# Finding the pressure that gives Al4In2BiAs4P (P3m1) a chosen change in volume per atom

Runs with SevenNet-l3i5 in SevenNet are used to find the pressure that brings the change in volume per atom of Al4In2BiAs4P (P3m1) to −4.1 %, within 0.5 %. The choice is limited to 1.5, 3, 4.5 and 6 GPa, since runs are possible only there.

Starting at 3 GPa, the value is −4.9 %. The value is too low. With one run the direction is unknown, so a second is made at 1.5 GPa, giving −2.6 %. The target of −4.1 % falls between the results for the adjacent settings 1.5 GPa and 3 GPa, and neither is within the tolerance. Interpolation gives about 2.5 GPa. Of the settings available, 3 GPa is closest, with −4.9 %.